The aim is to find, among 12 crystals of two elements, a crystal whose Debye temperature is 376.4 K to within 10.0 K. Candidates were calculated one after another using SevenNet-l3i5 in SevenNet 0.13.0. The known mean atomic masses of the candidates are as follows.

| candidate | structure | mean atomic mass (u) |
|---|---|---|
| Fe2Ni | Cmcm | 56.79 |
| AuPt | P4/mmm | 196.03 |
| TaO2 | Pa-3 | 70.98 |
| InPd | CsCl type | 110.62 |
| SiC | wurtzite | 20.05 |
| Si3Ge7 | Imm2 | 59.27 |
| GeSn | zinc blende | 95.67 |
| MnFe6 | C2/m | 55.72 |
| SiGe | Imm2 | 50.36 |
| AlSb | zinc blende | 74.37 |
| PdRu | P-3m1 | 103.75 |
| CoCu2 | I4/mmm | 62.01 |

Within crystals of two elements, the mean atomic mass and the Debye temperature have mostly moved in opposite directions in earlier results, those with a higher mean atomic mass having a lower Debye temperature. The next candidate is chosen accordingly. A first calculation on Fe2Ni yields 323.8 K. The value lies below the target. SiGe, whose mean atomic mass is lower at 50.36 u, is therefore calculated next and gives 377.6 K. Since the value is within the tolerance, this crystal is identified as the one sought, and no further candidates need to be examined.